### Tuning the density of CsPbI3 (P4/mbm) by biaxial strain in the (001) plane

Goal: find the biaxial strain in the (001) plane that brings the density of CsPbI3 (P4/mbm) to 5.15 g/cm³, give or take 0.02 g/cm³. Method: PET-MAD-S 1.6+D3(BJ), code: UPET 0.3.1. Only -2, -1, 0, +1 and +2 % are available as settings for a run.

At 0 % the result is 4.98 g/cm³. Our last value was too low, and since stretching a crystal usually lowers its density, we know where to look next. The run at -1 % gives 5.06 g/cm³. Drawing a straight line through the last two points puts the target near -2.1 %. So we go to -2 %, which gives 5.14 g/cm³. The run at -2 % gives 5.14 g/cm³, within tolerance. We needed three runs to get there.